For TiW (Cmmm), the aim is a Fermi velocity of 3.85 ×10⁵ m/s, within 0.01 ×10⁵ m/s, by adjusting the strain along [001] under uniaxial stress. Each run is calculated with PBE in VASP 6.6.1. Runs could be performed at 0, +1.2, +2.4 and +3.6 % and at no other settings.

The search starts at 0 %, which gives 3.97 ×10⁵ m/s.

The first run, at the extreme end of the available settings, gives a value above the target, so only the settings on one side remain. The next is +1.2 %, which gives 3.92 ×10⁵ m/s.

A linear estimate from the last two runs puts the target near +2.9 %. The closest setting available is +2.4 %, which gives 3.85 ×10⁵ m/s.

This lies within the tolerance, and the search ends after three runs.